Finding a crystal with a set density among crystals that contain tellurium

The aim is to find, among 10 crystals that contain tellurium, a crystal with a density of 4.971 g/cm³, to within 0.200 g/cm³. Each candidate is calculated in turn with SevenNet-l3i5 in SevenNet. Known values of the mean atomic mass for the candidates:

```
candidate             mean atomic mass (u)
CdPbTe2 (P3m1)                         144
Zn3HgTeS3 (Cm)                          78
NaLiY2Te4 (Cm)                          90
Sn6TeSe2S3 (P4/mmm)                     91
LuTe2 (P4/nmm)                         143
In2Pt10TeC (Pmmm)                      166
Zn3Te2S (I-4m2)                         81
SnTe (rock salt)                       123
Al2TeSeS (Cc)                           59
Mg3Cd3Te2SeS3 (P31m)                    70
```

Earlier results for crystals that contain tellurium show that those with a higher mean atomic mass mostly have a higher density. I use this to guide the choice. First, In2Pt10TeC: 16.428 g/cm³. Above the target, so the next candidate should have a lower mean atomic mass. Al2TeSeS, at 59 u, gives 3.429 g/cm³. The linear estimate from the last two runs is a mean atomic mass near 72 u. The closest remaining candidate is Mg3Cd3Te2SeS3, at 70 u. It gives 4.048 g/cm³. A straight line through the last two results puts the target at a mean atomic mass of about 86 u. Of those left, NaLiY2Te4 comes nearest (90 u), and it gives 4.855 g/cm³. This crystal fits the requirement. Search complete.